Locating a crystal with a specified bulk modulus among crystals that contain palladium

Of 13 crystals that contain palladium, the aim was to identify one with a bulk modulus of 101.60 GPa, to within 3.00 GPa. The bulk modulus was obtained with PET-OMat-S in UPET 0.3.1, candidate by candidate.

Values of the volume per atom for all candidates came from earlier calculations and are shown below.

| candidate | structure | volume per atom (Å³) |
|---|---|---|
| AgPd2Sn2 | P3m1 | 20.14 |
| Fe2Pd3Pt3 | P4mm | 14.78 |
| LaCoPdSi2 | I-4m2 | 17.36 |
| NiPd2WSi2 | P3m1 | 13.71 |
| Ni3PdSi4 | P2_1/m | 12.86 |
| ZnPd4Pb | P-6m2 | 16.79 |
| AgPdSn | I4/mmm | 19.28 |
| CoNi12PdPt2 | Fmm2 | 11.79 |
| Al4PdIr | P4/mmm | 17.52 |
| In2Co3Pd3Sb2 | Pmm2 | 17.63 |
| MnCo2Ni4Pd | P-4m2 | 11.60 |
| Fe2Ni2PdPt3 | Pmm2 | 13.64 |
| MnCoPdPt | Pmm2 | 14.08 |

Earlier results for crystals that contain palladium showed that those with a larger volume per atom mostly had a lower bulk modulus, and this guided the choice of candidates.

The search began with LaCoPdSi2, which gave 113.13 GPa. To bring the value down, the search moved to a larger volume per atom: In2Co3Pd3Sb2, with 17.63 Å³, gave 108.54 GPa. The result was too high. A candidate with a larger volume per atom was therefore chosen, AgPdSn at 19.28 Å³, and it gave 91.38 GPa. No candidate was found to meet the requirement. From the computed values and the search rule, the volume per atom of the wanted crystal was expected to lie between 17.63 Å³ and 19.28 Å³. None of the candidates not yet calculated fell there. The best result remained 108.54 GPa, obtained for In2Co3Pd3Sb2, after three runs in total.